Task: find the biaxial strain in the (001) plane at which the band gap of In8Te2Se3S3 (Pm) reaches 0.36 eV, within 0.01 eV. Each trial is a PBE+D3(BJ) calculation in ABINIT. Keep in mind that calculations are possible at 0, +0.5, +1 and +1.5 % only.

We start at 0 % and obtain 0.44 eV. Since the starting setting was an extreme one and its result came out too high, the search can only move in one direction. Trying +1 % gives 0.27 eV. Next, a linear estimate from the last two runs gives about +0.47 %, so the run is made at +0.5 %. It gives 0.35 eV. That is close enough to 0.36 eV to lie within the tolerance, so the search stops after three runs.